Calculations with PET-OMat-S+D3(BJ) in UPET were used to locate the pressure at which the change in volume per atom of GaCuO2 (R-3m) came to -4.530 %, within 0.200 %. Only the settings 2.5, 5, 7.5 and 10 GPa were available for the calculations.

The search began at 5 GPa, which gave -3.090 %. The value so far was too high, so a second calculation was performed at 7.5 GPa to determine the direction. This gave -4.489 %. This met the target of -4.530 % within the tolerance, completing the search after two runs.